This section determines the pressure at which the mean nearest-neighbour distance of HfWN2 (P-6m2) reaches 2.182 Å, within 0.001 Å, using r2SCAN calculations in VASP. Calculations are available only at the settings 0, 2, 4 and 8 GPa.

The search begins at 0 GPa, where the result is 2.186 Å. Physical reasoning fixes the next step. The present value is too high, and pressure usually brings the atoms closer together, so the search continues with 4 GPa, giving 2.178 Å. The last two runs, joined by a straight line, point to roughly 2.0 GPa. At 2 GPa, the closest setting that can be used, the result is 2.182 Å. The result therefore matches the target of 2.182 Å within the tolerance, and no further runs are needed.